So, for LaAl3Pd2 (P6/mmm), we're looking for the share of Al replaced by In where the lattice parameter a comes out at 5.522 Å, within 0.002 Å. Each run is an r2SCAN calculation in VASP. The runs available to us cover 0, 5.56, 11.11 and 16.67 %, and nothing in between.

Our first run is at 16.67 %, and it returns 5.535 Å. Look at where we started: an end of the range, and the value was already too high. Only one direction is left, so we go to 5.56 %, which gives 5.510 Å.

Drawing a straight line through these two points, the target falls at roughly 10.9 %. We go to 11.11 %, the closest setting we can use, and get 5.521 Å. That is within the tolerance, so we stop.